# Finding the strain along [100] under uniaxial stress that gives Zn3Pt3Sn2 (Pmm2) a chosen transverse strain

The aim is to find the strain along [100] under uniaxial stress that brings the transverse strain of Zn3Pt3Sn2 (Pmm2) to −0.431 %, to within 0.080 %. Calculations use PBEsol in VASP 6.6.1. We can run at -2, -1, +1 and +2 % only.

At −2 %, the first result is 0.889 %. So far the result is too high. Given that a crystal that is stretched in one direction usually shrinks across it, −1 % is the natural next step, and it gives 0.438 %. A straight line through the last two runs reaches the target at about +0.9 %. The nearest available setting is +1 %, which gives −0.393 %. The target of −0.431 % is thus met within the tolerance after three runs.